Selecting among crystals that contain aluminium by minimum direct gap

To find which of 9 crystals that contain aluminium has a minimum direct gap of 1.642 eV within 0.080 eV, candidates are calculated singly with HSE06 in VASP 6.6.1. Earlier calculations provide the mean nearest-neighbour distance of all candidates. They are listed here.

```
candidate	mean nearest-neighbour distance (Å)
AlGaIn2N4 (Cmmm)	2.081
AlAuHg2S4 (I-42m)	2.375
Al2BAs3 (Imm2)	2.215
Al5InAs6 (P3m1)	2.473
AlGaCu2Te4 (Pc)	2.606
Mg2AlAgSe4 (I-42m)	2.474
Sr2VAlO6 (Fm-3m)	2.038
ZnAlSbSe (R3m)	2.517
NbAlPb2O6 (Fm-3m)	2.103
```

Earlier data on crystals that contain aluminium show that the minimum direct gap is mostly smaller where the mean nearest-neighbour distance is larger. This holds for crystals that contain aluminium and directs the search.

For Sr2VAlO6, the first candidate, the minimum direct gap comes out as 2.745 eV. Too high, so the search moves to a larger mean nearest-neighbour distance. AlAuHg2S4, with 2.375 Å, gives 0.971 eV. The last two results, joined by a straight line, point to a mean nearest-neighbour distance of about 2.248 Å. Al2BAs3, at 2.215 Å, is the closest left and gives 1.785 eV. The results so far and the rule guiding the search place the wanted crystal at a mean nearest-neighbour distance between 2.215 Å and 2.375 Å. No untried candidate falls in this range. The closest result was that of Al2BAs3, at 1.785 eV.